For MnFe2 (Fmmm), I look for the shear strain between [001] and [100] at which the Fermi velocity comes to 3.943 ×10⁵ m/s, within 0.006 ×10⁵ m/s, using LAK in VASP. Before these calculations, PBE serves to relax the crystal structures. Keep in mind that the setup allows 0, +1.5, +3 and +4.5 % and nothing else.

At 0 %, the first run comes out at 3.999 ×10⁵ m/s. The first run was made at an extreme of the available settings, and the value obtained was too high. Only the settings on one side therefore remain, and +3 % is taken next. It gives 3.944 ×10⁵ m/s. It falls within the tolerance, which ends the search after two runs.